At which biaxial strain in the (001) plane does the density of WMo (Cmmm) reach 15.482 g/cm³, within 0.030 g/cm³? We answer this with LDA calculations in SIESTA 5.4.2. Settings available for runs: -2, -1, 0, +1 and +2 %. Intermediate values are not covered.

The first run, at 0 %, gives 15.158 g/cm³. The current result is too low, and stretching a crystal usually lowers its density. The search therefore moves to −1 % and obtains 15.315 g/cm³. A linear estimate from the last two points puts the target near −2.1 %. We run at −2 %, the closest setting, and get 15.486 g/cm³. This matches the target of 15.482 g/cm³ within tolerance. The search stops after three runs.